The task is to find the pressure giving ZrH2 (I4/mmm) a volume per atom of 9.1 Å³, to within 0.1 Å³. Runs are done with PBE in VASP. At present, runs can be done only at 0, 4, 8 and 16 GPa.

Starting at 16 GPa gives 8.3 Å³.

It is known that pressure lowers the volume per atom. With the value too low, the next setting is 8 GPa, and it gives 8.7 Å³.

A straight line through the last two runs reaches the target at about 0.0 GPa. The nearest available setting, 0 GPa, gives 9.2 Å³.

That lies within tolerance of the target of 9.1 Å³. The search ends after three runs.